## Volume per atom of CaO (rock salt) as a function of share of O replaced by S

Calculations with PET-MAD-S 1.6 in UPET are used to find the share of O replaced by S at which CaO (rock salt) has a volume per atom of 17.4 Å³, within 0.5 Å³. Calculations can be carried out at 0, 25, 50, 75 and 100 % and at no other settings.

A value of 16.5 Å³ results from the initial run at 25 %. This is too low, and one run does not show which way to go, so a second run is made at 75 %. It gives 21.3 Å³. The target is enclosed by the runs at 25 % and 75 %, so 50 % is calculated next and gives 19.0 Å³. The search ends without a setting being found. The results for 25 % and 50 %, which are neighbours among the available settings, enclose 17.4 Å³, yet both lie outside the tolerance. 25 % comes closest, at 16.5 Å³. By linear interpolation, 17.4 Å³ would be reached at about 34 %.